The aim is to find, among 12 crystals of space group Imm2, a crystal whose minimum direct gap is 3.57 eV to within 0.10 eV. Candidates are calculated one after another using RPBE in SIESTA 5.4.2. The structures used here are those obtained from an earlier relaxation with PBE.

Known values of mean atomic mass for the candidates are listed in the following table.

<table>
<tr><th>candidate</th><th>mean atomic mass (u)</th></tr>
<tr><td>SrZrAl2O6</td><td>33</td></tr>
<tr><td>SrHfAl2O6</td><td>42</td></tr>
<tr><td>Al4GaAs5</td><td>55</td></tr>
<tr><td>Al5As4P</td><td>47</td></tr>
<tr><td>ScPb2SbO6</td><td>68</td></tr>
<tr><td>BaSrZr2O6</td><td>50</td></tr>
<tr><td>ScPb2AsO6</td><td>63</td></tr>
<tr><td>BaHfAl2O6</td><td>47</td></tr>
<tr><td>ScPb2BiO6</td><td>76</td></tr>
<tr><td>In5AsP4</td><td>77</td></tr>
<tr><td>HfAl2PbO6</td><td>54</td></tr>
<tr><td>Ga2In3As2P3</td><td>73</td></tr>
</table>

Previous calculations on crystals of space group Imm2 show that a smaller minimum direct gap is mostly found together with a higher mean atomic mass. The next candidate is chosen with this in mind.

The first result, for Al4GaAs5, is 1.62 eV. The last value being too low, SrZrAl2O6 follows, with a lower mean atomic mass of 33 u. It returns 3.48 eV. With this result inside the tolerance, the crystal is identified and the search stops.